**Finding a crystal with a wanted ionisation energy among films that contain indium**

We search 17 films that contain indium for an ionisation energy of 4.673 eV, within 0.070 eV. Candidates are calculated one by one with PBEsol in VASP.

We already know the band gaps from earlier calculations. They are:

| candidate | crystal structure | film | band gap (eV) |
|---|---|---|---|
| GaIn2AsP2(010) | Imm2 | 8.2 Å | 0.961 |
| Al4InP5(11-20) | R3m | 7.8 Å | 1.294 |
| GaInS2(100) | Pmn2_1 | 7.5 Å | 1.389 |
| GaInAs2(010) | Cm | 6.2 Å | 0.270 |
| InAs(110) | zinc blende | 12.9 Å | 0.559 |
| Al2GaInP4(11-20) | R3m | 9.8 Å | 0.953 |
| GaInP2(110) | I-42d | 4.0 Å | 1.747 |
| InCuO2(11-20) | R3m | 3.4 Å | 0.828 |
| In2AgAsSe2(100) | I-4m2 | 4.3 Å | 0.328 |
| Al3In2As5(11-20) | R3m | 4.1 Å | 1.714 |
| GaInAsN(11-20) | P3m1 | 7.2 Å | 0.294 |
| GaIn3As2P2(010) | Cm | 4.2 Å | 1.620 |
| Ga3In2As4P(11-20) | R3m | 8.2 Å | 1.034 |
| TaInO4(010) | P2/c | 5.8 Å | 2.845 |
| AlInBAs3(100) | Imm2 | 3.8 Å | 0.559 |
| LiInTe2(11-20) | P3m1 | 4.5 Å | 2.136 |
| GaInO3(10-10) | P6_3/mmc | 5.8 Å | 1.337 |

For films that contain indium, earlier results show that a larger band gap mostly goes with a higher ionisation energy. This guides the choice.

Starting with Ga3In2As4P(11-20), we obtain 5.029 eV.

The value is too high. Next comes InAs(110), whose band gap is smaller, at 0.559 eV. It gives 4.862 eV.

The result exceeds the target, so a smaller band gap is needed. In2AgAsSe2(100) has 0.328 eV and gives 4.641 eV.

This crystal fits. No further candidate is needed.